The task was to find a crystal with a substitution energy of 1.7 eV, within 0.1 eV, among 10 point defects in crystals that contain silicon. Calculations used PBE in Quantum ESPRESSO, one crystal after another. We started from earlier results. The table gives the change in volume per atom for each candidate.

```
candidate    crystal structure                      defect  change in volume (%)
MgSiO3                    Imm2  Al-doped, cell of 30 atoms                 1.759
MoSi2C3                   P3m1   B-doped, cell of 48 atoms                 0.474
YNi2Si2                 I4/mmm  Ag-doped, cell of 25 atoms                 2.265
SiSnC2                   I-42d  Ga-doped, cell of 32 atoms                -1.362
Ca2Mg3Si                  R-3m  Sb-doped, cell of 24 atoms                 2.130
Si4Ge3C                  P-43m  Pb-doped, cell of 32 atoms                 2.165
Si2GeN4                    R3m   C-doped, cell of 28 atoms                 1.041
Ba3Al3SiGe2                R32  Zn-doped, cell of 36 atoms                 0.874
SiC                       R-3m  Ga-doped, cell of 28 atoms                 0.961
LaFeSi                  P4/nmm  Ni-doped, cell of 24 atoms                -0.062
```

Among point defects in crystals that contain silicon, a larger change in volume per atom had mostly gone with a higher substitution energy in earlier results. We used this to choose.

1. The search began with B-doped MoSi2C3, which gave 0.4 eV.
2. This was too low. We picked Al-doped MgSiO3, with a larger change in volume per atom of 1.759 %. The result was 1.1 eV.
3. That was too low. So a crystal with a larger change in volume per atom came next: Pb-doped Si4Ge3C, with 2.165 %. It gave 1.7 eV.

The crystal matched the target. We stopped here.